# Finding the share of Ni replaced by Cu that gives Ni (fcc) a chosen bulk modulus

I tried to determine the share of Ni replaced by Cu at which Ni (fcc) reaches a bulk modulus of 229.5 GPa, allowing a deviation of 3.0 GPa. All runs were done with PBEsol in the unnamed plane-wave code. My calculations are limited to the settings 0, 25, 50, 75 and 100 %.

For a starting point I chose 50 %. This gave 200.1 GPa. The first result was too low. To see which direction would bring it up, I also calculated at 75 % and got 184.1 GPa. Using the last two runs for a linear estimate, I expected the target at roughly 4 %. At 0 %, the closest setting I had, the result was 230.6 GPa. The result is within the tolerance, which ended the search after three runs.